The aim is to find the pressure that gives YSc6InN8 (C2/m) a lattice parameter a of 10.11 Å, within 0.01 Å. This is worked out with a series of calculations using PET-MAD-S 1.6 in UPET 0.3.1. Results can be obtained for 0, 3, 6, 9 and 12 GPa and nothing in between.

The search opens at 0 GPa, with a result of 10.22 Å.

Physics gives a clear hint here, since pressure usually shortens the lattice parameters. As the value so far is too high, the next step is 6 GPa, which yields 10.11 Å.

With this result inside the tolerance, the search is complete after two runs.